Which of the crystals of three elements meets the effective hole mass requirement

This memo describes a search among 11 crystals of three elements for a crystal whose effective hole mass is 0.27 mₑ, within 0.06 mₑ. Each candidate is calculated in turn with PBEsol in VASP 6.6.1.

From earlier calculations, the band gap is already known for each candidate. The values are as follows.

| candidate | band gap (eV) |
|---|---|
| HfSnO4 (Cmmm) | 2.290 |
| TaNb5N10 (Cm) | 0.753 |
| CdPbSe2 (P6_3mc) | 0.974 |
| NaCuCl2 (Amm2) | 0.684 |
| TaAlO4 (Cmmm) | 1.810 |
| Ga4InN5 (I-4) | 1.151 |
| VGa3O7 (R3m) | 3.304 |
| Pb6TeS5 (P3m1) | 0.667 |
| Mg3Zn2Se5 (C2/m) | 0.376 |
| MgCdO2 (P3m1) | 0.754 |
| Si3PbC4 (Pmm2) | 0.770 |

The selection is guided by a trend seen in earlier results for crystals of three elements: a larger band gap mostly comes with a larger effective hole mass. The search begins with VGa3O7. Its effective hole mass is 2.03 mₑ. The result is above the target. We therefore move to a crystal with a smaller band gap, namely Si3PbC4 (0.770 eV), which gives 0.68 mₑ. Since the value is too high, the next choice is Pb6TeS5, with a smaller band gap of 0.667 eV. The result is 0.32 mₑ. The result lies within the tolerance, which makes this the crystal the search set out to find.